# Adjusting strain along [0001] under uniaxial stress to set the density of Nb3Co7Mo3 (R3m)

Calculations with r2SCAN in the unnamed plane-wave code were used to find the strain along [0001] under uniaxial stress at which the density of Nb3Co7Mo3 (R3m) came to 9.650 g/cm³, to within 0.010 g/cm³. Runs were available for -2, -1, 0, +1 and +2 %, and only for these.

A first run was made at 0 %. It gave 9.700 g/cm³. The result up to this point was too high, and stretching a crystal usually lowers its density. The search accordingly moved to +2 %, where the value was 9.601 g/cm³.

The straight line through the last two points crossed the target at about +1.0 %. At +1 %, the nearest setting, the result was 9.651 g/cm³. This lay close enough to 9.650 g/cm³, and the search was ended after three runs.